Target Fermi velocity of SnSb (rock salt): determination of the required biaxial strain in the (001) plane

The biaxial strain in the (001) plane at which the Fermi velocity of SnSb (rock salt) reaches 13.4 ×10⁵ m/s within 0.1 ×10⁵ m/s is sought. It is determined by r2SCAN calculations with VASP. Only 0, +1, +2 and +3 % are supported as settings for new runs.

Starting at 0 %, the result is 14.1 ×10⁵ m/s. A result above the target was obtained at the very first setting, which lay at one end of the range. Only one direction was therefore left open, and +1 % was run next, giving 13.8 ×10⁵ m/s.

The linear estimate based on the last two runs is +2.3 %. Taking the nearest available setting, +2 %, yields 13.4 ×10⁵ m/s. The target of 13.4 ×10⁵ m/s is thus met within the tolerance, and the search is concluded after three runs.